Aim: to find the biaxial strain in the (001) plane at which the volume per atom of BaCo2Bi2O (P4/mmm) reaches 22.622 Å³, within 0.010 Å³. Method: PBE calculations in VASP. Only the settings -2.25, -1.5, -0.75 and 0 % are available for the calculations.

First setting: 0 %. Result: 22.720 Å³. At this stage the result is too high, and stretching a crystal usually gives it more volume. Setting -0.75 % is therefore run next. It gives 22.623 Å³. This is within the tolerance, and the search ends.